### Biaxial strain in the (010) plane as a handle on the in-plane stress of B6PN5 (Cm)

Task: find the biaxial strain in the (010) plane at which the in-plane stress of B6PN5 (Cm) reaches 13.9 GPa, within 2.0 GPa. Each trial is a GFN1-xTB calculation in tblite. Keep in mind that calculations are possible at -2, -1, +1 and +2 % only.

The first run, at +1 %, gives 7.9 GPa. So far the result is too low, and it is known that more stretching needs more tensile stress. The search therefore continues with +2 % and obtains 15.2 GPa. With this, the result is within the tolerance and we stop after two runs.